**Looking among crystals of four elements for one with a given band gap**

Here 14 crystals of four elements are screened for a band gap of 4.6 eV, with a tolerance of 0.2 eV, by calculating one candidate after the other with PBE in PySCF 2.15.1. Before these calculations, all structures had been relaxed with LDA.

The table below gives the mean atomic mass of each candidate, which is already available.

| candidate | structure | mean atomic mass (u) |
|---|---|---|
| RbCuPb2Cl6 | P4/mmm | 77.61 |
| CdHgSeS | P3m1 | 106.01 |
| SrHf2ZnO6 | P4/mmm | 60.60 |
| LaYAl2O6 | R32 | 37.78 |
| Si2Ge2SnC | P3m1 | 55.36 |
| BaSrHf2O6 | P4/mmm | 67.79 |
| RbLiPb2Cl6 | P4/mmm | 71.95 |
| Ba2ZrSnO6 | Fm-3m | 58.06 |
| Ba2HfTiO6 | P4mm | 59.70 |
| In4Sb2AsP | I-4 | 101.09 |
| AlGaIn6N8 | P3m1 | 56.11 |
| SrCaSn2O6 | Imm2 | 46.11 |
| Ba6SnPbO2 | P4/mmm | 118.19 |
| AlPb2BiO6 | P4/mmm | 74.64 |

For crystals of four elements, earlier results show that the band gap is mostly smaller where the mean atomic mass is higher, so the search follows that trend.

1. AlGaIn6N8 was calculated first and gives a band gap of 0.5 eV.
2. As the result lies below the target, the search continues with SrCaSn2O6, where the mean atomic mass is lower at 46.11 u, and obtains 2.3 eV.
3. The result is too low, so a crystal whose mean atomic mass is lower comes next. That is LaYAl2O6 (37.78 u), which gives 4.7 eV.

Since this meets the target value 4.6 eV, the search is finished.